Target: a band gap of 1.855 eV, within 0.100 eV, among 11 crystals of space group P-1. Each candidate is calculated separately with PBEsol in GPAW 26.7.0.

For each candidate, the formation energy from earlier calculations is as follows.

| candidate | formation energy (eV/atom) |
|---|---|
| SiGeSn2Se8 | −0.15 |
| TiSiSn2O8 | −2.27 |
| Si4GeC | 0.11 |
| Ca2MgBi2H4O10 | −1.61 |
| TiGeSn2O8 | −2.06 |
| SiGeSn2O8 | −1.94 |
| MgWH2O5 | −2.00 |
| RhSb2Se8 | −0.15 |
| Si4GeSn | 0.05 |
| Zn3CdSe4O12 | −1.07 |
| Ta4S5O5 | −1.57 |

Guide for the choice: in earlier results for crystals of space group P-1, those with a higher formation energy mostly have a smaller band gap. The first run is for SiGeSn2Se8: 0.000 eV. The result is below the target, so the next candidate should have a lower formation energy. Ta4S5O5 has −1.57 eV/atom and comes out at 0.000 eV. That's too low, so next is a crystal with a lower formation energy: TiSiSn2O8, at −2.27 eV/atom. It gives 1.872 eV. So this crystal is the one, and no further candidates need checking.